The question is which share of Hf replaced by Zr brings the lattice parameter b of HfSe3 (P2_1/m) to 3.8042 Å, within 0.0010 Å. It is answered with rVV10 in the unnamed plane-wave code. The data set covers 0, 25, 50, 75 and 100 % and no other settings.

At 25 %, the first run gives 3.7820 Å. Too low. A single run gives no direction, so we try 0 %. The result is 3.7745 Å. By a straight line through the last two points, the target lies at about 99 %. Nearest setting: 100 %. Result: 3.8043 Å. That is within the tolerance. In total the search took three runs.